To determine the strain along [001] under uniaxial stress that gives Si3GeSn2N8 (Pm) a minimum direct gap of 2.304 eV (within 0.005 eV), I performed calculations with r2SCAN in VASP 6.6.1. Calculations are available only at the following settings: -2.4, -1.2, 0, +1.2 and +2.4 %.

The first run, at 0 %, gives 2.273 eV. That is too low, but from one point alone I cannot tell which direction raises it. I therefore tried -1.2 % and obtained 2.248 eV.

From the last two runs, a linear estimate puts the target at roughly +1.5 %. At +1.2 %, the nearest available setting, the result is 2.292 eV. On a linear estimate from the last two runs, the target lies at about +1.9 %. The next run was therefore at +2.4 %, which is as close as the settings allow, and it gives 2.304 eV. With this result inside the tolerance, no further runs are needed. The search took four runs.